The target is a volume per atom of 12.4 Å³ for AlBiO3 (Pmm2), within 0.1 Å³. I varied the pressure and calculated each setting with PBE in GPAW 26.7.0. I can only run it at 0, 3, 6 and 12 GPa.

I started at 0 GPa. That gives 12.9 Å³. Right now the value is too high. Since pressure lowers the volume per atom, I moved to 3 GPa. The value there is 12.4 Å³. This one is within the tolerance. The search is finished.